In this section I look among 13 crystals of space group R3m that contain nitrogen for one whose Fermi velocity is 7.08 ×10⁵ m/s, to within 0.20 ×10⁵ m/s. Each candidate was calculated in turn with LDA, using VASP. Earlier calculations provide the mean nearest-neighbour distance of every candidate, and I collect them here.

```
candidate,mean nearest-neighbour distance (Å)
TiNbCN,2.13
ZrHfCN,2.27
CdSnN2,2.07
HfTaCN,2.21
TiMoCN,2.10
HfVCN,2.12
HfTiCN,2.17
HfNbCN,2.22
TaWCN,2.13
TiVCN,2.06
GaInAsN,2.22
TiTaCN,2.14
AlBSbN,1.83
```

Among crystals of space group R3m that contain nitrogen, a larger mean nearest-neighbour distance has mostly gone together with a higher Fermi velocity in earlier results, and I let this guide my choice.

1. For TiMoCN, the first candidate, I obtain 5.37 ×10⁵ m/s.
2. Too low. The next choice is therefore HfNbCN, with a larger mean nearest-neighbour distance of 2.22 Å. Its result is 6.98 ×10⁵ m/s.

That matches the target of 7.08 ×10⁵ m/s, and the search among the crystals is complete.